Calculations with PBEsol in VASP 6.6.1 are used to find the pressure at which Hf4Co7Ge6 (Im-3m) has a density of 11.33 g/cm³, within 0.02 g/cm³. Calculations can be carried out at 0, 2.5, 5 and 7.5 GPa and at no other settings.

A first run is made at 0 GPa and gives 11.19 g/cm³.

The value obtained so far is too low. Since pressure raises the density, 2.5 GPa was run next, and 11.33 g/cm³ was obtained. The target of 11.33 g/cm³ is thereby met within the tolerance. No further runs are needed.